The mean nearest-neighbour distance of SnSe2 (CdI2 type) as a function of the biaxial strain in the (0001) plane

The question here is which biaxial strain in the (0001) plane brings the mean nearest-neighbour distance of SnSe2 (CdI2 type) to 2.752 Å within 0.002 Å, and we address it with PBE+D3(BJ) in VASP 6.6.1. Runs were possible at -2, -1, 0, +1 and +2 % and at no other settings, which limits the question to these points.

The first run, at 0 %, gives 2.731 Å. The value so far was too low. Because stretching a crystal usually moves its atoms apart, the next run used +2 %, which gave 2.753 Å. This lies within the tolerance, so the search ends here. Interpolated between the calculated settings, the point giving exactly 2.752 Å lies at about +1.91 %.